The question here is what pressure brings the lattice parameter c of ZrIn2S2N2 (P-6m2) to 11.4592 Å, to within 0.0100 Å. Calculations with BLYP in VASP 6.6.1 answer it. Calculations were possible at 0, 2, 4 and 8 GPa, and at no other settings.

Starting point 0 GPa, result 11.6050 Å.

Pressure usually shortens the lattice parameters. Given that the value is too high, 4 GPa is the sensible next setting, and it gives 11.4561 Å.

Close enough to the target of 11.4592 Å. Done after two runs.

If one wanted exactly 11.4592 Å, interpolation points to about 3.92 GPa.